## Using the biaxial strain in the (010) plane to reach a given minimum direct gap for HfSi2SnO8 (P2)

At what biaxial strain in the (010) plane does the minimum direct gap of HfSi2SnO8 (P2) reach 3.244 eV, to within 0.010 eV? We answer this with calculations using PBE in VASP 6.6.1. The runs are restricted to -1, 0, +1 and +2 %, and no other settings can be used.

We start at 0 %, which gives 3.315 eV. This lies above the target, and one point alone does not tell us which way to move. At +2 % we obtain 3.155 eV. A linear estimate from the last two runs puts the target at about +0.9 %. The nearest setting we can use is +1 %, giving 3.243 eV. The target of 3.244 eV is met within the tolerance, and the search ends here.